I looked for the biaxial strain in the (0001) plane at which MgHgSe2 (R3m) has a mean nearest-neighbour distance of 2.6269 Å, within 0.0010 Å. The runs used MACE-MPA-0 in MACE 0.3.16. We can only run it at -1.6, -0.8, 0, +0.8 and +1.6 %.

The first run, at 0 %, gave 2.6330 Å. We are too high at this point. It is known that stretching a crystal usually moves its atoms apart. That points to −0.8 %, which gives 2.6269 Å. This lies within the tolerance of the target. The search took two runs.